### Selection among crystals that contain tin by shear modulus

Among 11 crystals that contain tin we look for a crystal whose shear modulus is 96 GPa to within 3 GPa. Each candidate is calculated separately with MACE-MPA-0, using MACE 0.3.16.

Values of mean nearest-neighbour distance, known from earlier calculations, are as follows for each candidate.

\begin{tabular}{lrr}
\hline
candidate & structure & mean nearest-neighbour distance (Å) \\
\hline
Sr2HfSnO6 & P4/m & 2.19 \\
SiGeSn2O8 & Imm2 & 1.87 \\
WSnO5 & C2 & 1.93 \\
Rb3KSn2I12 & P1 & 3.10 \\
Si12SnC3 & P3m1 & 2.12 \\
SiGe3Sn4N8 & P1 & 1.90 \\
Li8Cd4Pd3Sn & Pm-3m & 2.73 \\
GeSn2Pb3 & Imm2 & 2.81 \\
PtSnPbC & P3m1 & 2.37 \\
KBaNaSnO4 & P-1 & 2.28 \\
GeSn3O8 & C2/m & 1.99 \\
\hline
\end{tabular}

For crystals that contain tin, earlier results suggest that a larger mean nearest-neighbour distance usually comes with a lower shear modulus, so the choice follows that trend.

The search begins with Li8Cd4Pd3Sn, and the result is 13 GPa. Since the value falls short of the target, we turn to a crystal with a smaller mean nearest-neighbour distance, SiGeSn2O8 (1.87 Å). Its result is 94 GPa. With a result this close to 96 GPa, this crystal is the one looked for, and the search is complete.